### Dependence of the mean nearest-neighbour distance of RuSnAs2 (R3m) on pressure

The aim was to find the pressure that brings the mean nearest-neighbour distance of RuSnAs2 (R3m) to 2.441 Å, within 0.001 Å. The calculations used TPSS in VASP 6.6.1. The calculations are limited to 0, 0.5, 1 and 2 GPa.

The first run, at 0 GPa, gave 2.458 Å. So far the result is too high. It is known that pressure usually brings the atoms closer together. The search therefore moves to 1 GPa. There the value is 2.449 Å.

A straight line through the last two runs reaches the target at about 1.89 GPa. The nearest available setting is 2 GPa, which gave 2.441 Å. This meets the tolerance. In total, the search required three runs.

A complete record of the runs, in the order in which they were made, is given in the table below.

| pressure (GPa) | mean nearest-neighbour distance (Å) |
|---|---|
| 0 | 2.458 |
| 1 | 2.449 |
| 2 | 2.441 |